## The ionisation energy across sheets that contain oxygen: a search for one value

Which of 12 sheets that contain oxygen has an ionisation energy of 5.28 eV, within 0.20 eV? We calculate the ionisation energy with HSE06@PBE in GPAW, one candidate at a time. r2SCAN+D3(BJ) supplies the relaxed structures on which these calculations rest. Previous calculations supply the band gap for all candidates, which the table shows.

| candidate | form | band gap (eV) |
|---|---|---|
| TeSeO6 | single layer | 4.4 |
| As2O3 | single layer | 5.3 |
| Hg4TeSO8 | single layer | 3.7 |
| SbPO4 | 2 layers | 5.5 |
| AsPO4 | single layer | 6.4 |
| Bi2S2O | 2 layers | 1.0 |
| AgNO2 | single layer | 2.6 |
| SnO2 | single layer | 4.4 |
| CdH2O2 | 4 layers | 3.5 |
| SnO | 3 layers | 2.5 |
| ZnCdH4O4 | 2 layers | 3.8 |
| LiHO | 4 layers | 5.5 |

Among sheets that contain oxygen, a larger band gap mostly goes with a higher ionisation energy, according to earlier results. This guides our next pick. Our first choice, AsPO4, yields 10.07 eV. That is too high, so we turn to a crystal with a smaller band gap: SnO, with 2.5 eV. It gives 5.58 eV. We need a lower value, so we choose Bi2S2O, with a smaller band gap of 1.0 eV. Its result is 5.21 eV. So this is the crystal we want. The search takes three runs in total.